# Determination of the biaxial strain in the (100) plane at which FeSeS (Pmn2_1) attains a given minimum optical phonon frequency

Calculations with PBEsol in GPAW are used to determine the biaxial strain in the (100) plane at which the minimum optical phonon frequency of FeSeS (Pmn2_1) equals 168.1 cm⁻¹, within 0.5 cm⁻¹. It is assumed that runs are possible at -2.4, -1.2, 0, +1.2 and +2.4 % and at no other settings.

The first run, at 0 %, gives 164.2 cm⁻¹. The value falls short of the target, but one run does not show which way to go. A further run at +1.2 % is made, and 161.4 cm⁻¹ is obtained.

Drawing a straight line through the two most recent results places the target at about -1.7 %. The calculation is carried out at -1.2 %, the setting closest to this, giving 166.9 cm⁻¹. The last step went in the right direction but not far enough, so the setting is moved further, to -2.4 %. This gives 169.4 cm⁻¹. The target 168.1 cm⁻¹ lies between the results for the neighbouring settings -2.4 % and -1.2 %, but neither result falls within the tolerance. The closest is obtained with -1.2 %, namely 166.9 cm⁻¹. A straight line between the two results reaches the target at about -1.8 %.